## Screening crystals of space group P2_1/c for a target mean nearest-neighbour distance

One candidate at a time, MACE-MPA-0 calculations in MACE give the mean nearest-neighbour distance of 14 crystals of space group P2_1/c, until one reaches 2.48 Å within 0.02 Å. The mean atomic mass of each candidate is already known:

```
candidate  mean atomic mass (u)
WS2                        82.7
SrBiO3                     68.9
CoSb2                     100.8
Ni2SiGe                    54.5
Bi2O3                      93.2
LiLa2TaO6                  56.2
IrRuSe4                   101.5
TiTaO4                     48.8
TiVO4                      27.1
TiNbO4                     34.1
ZrSiO4                     30.6
Ti2SiGe                    49.1
SiSnSe4                    77.1
Sr2CaWO6                   49.5
```

Earlier results for crystals of space group P2_1/c show that those with a higher mean atomic mass mostly have a larger mean nearest-neighbour distance, which guides the choice.

1. The first candidate is Bi2O3, with a mean nearest-neighbour distance of 2.19 Å.
2. The value is below the target. A candidate with a higher mean atomic mass, IrRuSe4 at 101.5 u, gives 2.49 Å.

The result is within tolerance, and the search ends with this crystal after two runs.